## Finding the strain along [100] under uniaxial stress at which Cd2Ge2AsP3 (C2) has the desired transverse strain

For Cd2Ge2AsP3 (C2), the strain along [100] under uniaxial stress is sought at which the transverse strain equals 0.639 % to within 0.060 %. The calculations use r2SCAN+rVV10 in the unnamed code. Only the settings -2, -1, +1 and +2 % are available for runs.

The search begins at -1 %, with a result of 0.313 %.

As a crystal that is stretched in one direction usually shrinks across it, and the present result is too low, the setting -2 % lies on the appropriate side. Its run gives 0.636 %. The result lies within the tolerance of the target value, so the search is complete after two runs.